The question here is at which biaxial strain in the (001) plane the mean nearest-neighbour distance of Si2GeN4 (P2_1/m) reaches 1.7693 Å, within 0.0007 Å. Calculations with GFN1-xTB in tblite are used to answer it. Within this work, runs are possible at -3, -2, -1 and 0 % and at no other settings.

With −3 % as the first setting, the result is 1.7598 Å. It is known that stretching a crystal usually moves its atoms apart. With the present value too low, the next run therefore uses −1 %, which yields 1.7691 Å. With this value inside the tolerance, the search is complete after two runs.